Which of 12 crystals of two elements has a band gap of 7.1 eV, within 0.3 eV? The band gap is calculated with B3LYP in Quantum ESPRESSO, one candidate at a time. All calculations start from structures relaxed with r2SCAN. The known mean atomic mass of the candidates is as follows.

| candidate | mean atomic mass (u) |
|---|---|
| TiO2 (Pbca) | 26.62 |
| LiF (wurtzite) | 12.97 |
| KF (rock salt) | 29.05 |
| SrO (rock salt) | 51.81 |
| MgO (rock salt) | 20.15 |
| Mg2Si (antifluorite) | 25.56 |
| LiF (rock salt) | 12.97 |
| Mg2C (antifluorite) | 20.21 |
| CaCl2 (rutile) | 36.99 |
| LiF (zinc blende) | 12.97 |
| V2O5 (Pmmn) | 25.98 |
| LiF (CsCl type) | 12.97 |

Since earlier results for crystals of two elements mostly pair a higher mean atomic mass with a smaller band gap, the candidates are chosen accordingly.

For the first candidate, LiF (CsCl type), the band gap comes out as 10.6 eV. The result exceeds the target. The next candidate therefore has a higher mean atomic mass: Mg2Si (25.56 u), which gives 1.1 eV. A linear estimate from the last two results places the target near a mean atomic mass of 17.61 u. The closest remaining candidate is MgO, at 20.15 u, with 7.0 eV. This crystal meets the target of 7.1 eV within the tolerance, and the search stops.